# Finding the share of Ti replaced by Sn that gives Ti3GeO8 (R3m) a chosen formation energy

Here we search for the share of Ti replaced by Sn that gives Ti3GeO8 (R3m) a formation energy of -2.722 eV/atom, to within 0.070 eV/atom. The calculations are done with PBEsol, using VASP. Before we look for an answer, keep in mind that calculations can only be run at a fixed set of settings, namely 0, 33.3, 66.7 and 100 %.

Our first calculation is at 33.3 %, and the result is -2.253 eV/atom.

The value is above the target. With only one result, we do not yet know which direction lowers it, so we try 0 % next and get -2.706 eV/atom.

This is within the tolerance, so we stop. In total the search needed two runs.